The aim was to find the share of Si replaced by Sn that brings the band gap of Si3N4 (P6_3/m) to 4.560 eV, within 0.200 eV. The calculations used TASK in VASP. The crystal structures had been relaxed beforehand with a different method, HSE06. No setting other than 0, 16.7, 50, 83.3 and 100 % is accessible to the calculations.

We started at 100 % and obtained 1.270 eV. At the end of the range, the first run fell short of the target. This leaves only settings on one side as candidates. We therefore turn to 83.3 %. It gives 1.711 eV. The last run approached the target but did not reach it. The next run, further along at 16.7 %, yielded 4.438 eV. This lies within the tolerance of the target value. No further runs are needed.

A complete record of the runs, in the order in which they were made, is given in the table below.

```
share replaced (%)  band gap (eV)
100                         1.270
83.3                        1.711
16.7                        4.438
```